**The density of states near the Fermi level of crystals of three elements and the search for a target value**

Among 9 crystals of three elements, one with a density of states near the Fermi level of 0.244 states/eV per atom, within 0.030 states/eV per atom, is sought. Candidates are calculated one at a time with LDA in VASP. The calculations start from structures already relaxed with rev-vdW-DF2. Known for all candidates is the mean atomic mass, listed here:

| candidate | mean atomic mass (u) |
|---|---|
| SnB4C2 (R3m) | 27 |
| WAsF (P-6m2) | 93 |
| WBiF (P-6m2) | 137 |
| GaInSe2 (I4cm) | 86 |
| Ti2Ge2Te5 (P-3m1) | 98 |
| WPF (P-6m2) | 78 |
| Al4SnC2 (R3m) | 36 |
| B2PN (P3m1) | 17 |
| Nb2PdS6 (C2/m) | 54 |

Among crystals of three elements, a higher mean atomic mass mostly goes with a higher density of states near the Fermi level, according to earlier results. The choice of candidate follows this.

WPF comes first. Its density of states near the Fermi level is 0.824 states/eV per atom. That is too high, so a crystal with a lower mean atomic mass comes next: SnB4C2, with 27 u. It gives 0.172 states/eV per atom. By a straight line through the last two results, the target lies at a mean atomic mass of roughly 33 u. Next is Al4SnC2 (36 u), with a result of 0.229 states/eV per atom. This crystal is the one that was looked for, so the search ends here.